The question is which biaxial strain in the (0001) plane brings the density of Ga6AsP2N3 (P3m1) to 5.06 g/cm³, with a tolerance of 0.02 g/cm³. It is answered with r2SCAN calculations in VASP. No runs can be made at settings other than -2.4, -1.2, 0, +1.2 and +2.4 %.

Starting at 0 %, the result is 5.18 g/cm³. The value so far is too high. Since stretching a crystal usually lowers its density, the next setting is +2.4 %, which gives 5.00 g/cm³.

The linear estimate from the last two runs is about +1.6 %. The closest setting that can be run is +1.2 %, and it gives 5.09 g/cm³. The target of 5.06 g/cm³ lies between the results for the neighbouring settings +1.2 % and +2.4 %. Neither result is within the tolerance, so the search ends without a match. The closest is +1.2 % at 5.09 g/cm³, and linear interpolation places the target near +1.6 %.